The aim was to find, among 9 crystals that contain magnesium, a crystal with an effective electron mass of 0.124 mₑ within 0.008 mₑ. Calculations used AM05 in Quantum ESPRESSO 7.5, one candidate after another. We list below the minimum direct gap of each candidate. The values come from earlier calculations.

| candidate | minimum direct gap (eV) |
|---|---|
| Mg2GeO4 (spinel) | 3.184 |
| MgO (rock salt) | 4.562 |
| MgZn2BeTe4 (P3m1) | 1.690 |
| Mg2SiO4 (spinel) | 4.861 |
| MgTe (rock salt) | 2.197 |
| BaMg2Sb2 (P-3m1) | 1.529 |
| MgSe (rock salt) | 2.489 |
| MgBeCd2Te4 (P3m1) | 1.259 |
| MgS (rock salt) | 3.642 |

The choice of candidates followed a trend from earlier results for crystals that contain magnesium. In these, the minimum direct gap and the effective electron mass mostly rise together.

For MgS, the first candidate, the effective electron mass is 0.341 mₑ. The value is too high. The next candidate, MgBeCd2Te4, has a smaller minimum direct gap of 1.259 eV and gives 0.122 mₑ. It is therefore the crystal we were looking for. The search took two runs.